# Choosing among point defects in crystals that contain arsenic to match a set change in volume per atom

We want to find, among 11 point defects in crystals that contain arsenic, one with a change in volume per atom of 2.546 %, give or take 0.100 %. Candidates are calculated one after another with SevenNet-l3i5 in SevenNet. Earlier calculations provide the distance to the site's neighbours for every candidate, shown here.

```
candidate   crystal structure                      defect  mean distance to neighbours (Å)
Al3B2As3P2                R3m  Si-doped, cell of 30 atoms                           1.9928
ZnCdAs4                  F222  Ge-doped, cell of 24 atoms                           2.5442
Al4In4AsP7                 P2  Sn-doped, cell of 32 atoms                           2.7116
Ga6SbAs3P2               P3m1  Sn-doped, cell of 36 atoms                           2.6447
CrNiAs                  P-62m  Zn-doped, cell of 27 atoms                           2.4585
Sb2AsPO10                  C2  Bi-doped, cell of 28 atoms                           2.1296
SrAgAs               P6_3/mmc  Pb-doped, cell of 24 atoms                           2.8803
BaCu2As2               I4/mmm  Sn-doped, cell of 25 atoms                           2.7394
Al5As3P2                  R3m  Zn-doped, cell of 40 atoms                           2.4394
MoAs                 P6_3/mmc  Sb-doped, cell of 32 atoms                           2.7522
AlB3As2P2                 R3m  Ge-doped, cell of 32 atoms                           2.1075
```

Previous results for point defects in crystals that contain arsenic point to a trend: a larger distance to the site's neighbours mostly comes with a larger change in volume per atom. The search follows this trend. The search begins with Si-doped Al3B2As3P2, giving 0.133 %. Since the value is too low, a crystal with a larger distance to the site's neighbours comes next. That is Ge-doped ZnCdAs4, at 2.5442 Å, and it yields 0.233 %. Too low, then, so we look for a larger distance to the site's neighbours and pick Sb-doped MoAs (2.7522 Å). The result is 2.526 %. That matches the target of 2.546 %, and the search stops after three runs.